We search 10 crystals of space group F-43m for a mean nearest-neighbour distance of 2.1449 Å, within 0.0400 Å, calculating one candidate at a time with PBEsol in VASP 6.6.1.

The following list gives the known mean atomic mass for all candidates.

```
candidate   mean atomic mass (u)
MgCdAuSn                  113.10
MgTi4FeO8                  28.54
Cu2AuSb                   111.46
BaLiTiNbO6                 38.10
TiGaAgPd                   82.97
Zn2AuGe                   100.09
YNbMo4                     94.27
ZnFe5O8                    33.76
CaSeO4                     30.51
Cu4PdSn                    79.89
```

Earlier results for crystals of space group F-43m show that those with a higher mean atomic mass mostly have a larger mean nearest-neighbour distance, and we use this to guide the choice of the next candidate.

Beginning with Zn2AuGe, we find a mean nearest-neighbour distance of 2.7741 Å. Since the result is above the target, we turn to a crystal with a lower mean atomic mass, namely BaLiTiNbO6 (38.10 u). It gives 2.1304 Å. This crystal satisfies the target of 2.1449 Å, which ends the search.